# Search over pressure for a chosen lattice parameter b in Si2GeO6 (C222)

The lattice parameter b of Si2GeO6 (C222) is to be brought to 8.320 Å (tolerance 0.040 Å) by varying the pressure. Each run uses PBEsol in the unnamed plane-wave code. Only the following settings are open for runs: 0, 3, 6, 9 and 12 GPa.

The first calculation, at 0 GPa, yields 9.043 Å.

The value is too high. Pressure usually shortens the lattice parameters, so the search moves to 6 GPa, which gives 8.779 Å.

Same direction, further: run at 9 GPa, giving 8.602 Å.

The last two runs, joined by a straight line, put the target near 13.8 GPa. At 12 GPa, the nearest setting, the result is 8.342 Å.

The target was 8.320 Å, and this result is within tolerance. Done.

The table gives every run in order of execution.

| pressure (GPa) | b (Å) |
|---|---|
| 0 | 9.043 |
| 6 | 8.779 |
| 9 | 8.602 |
| 12 | 8.342 |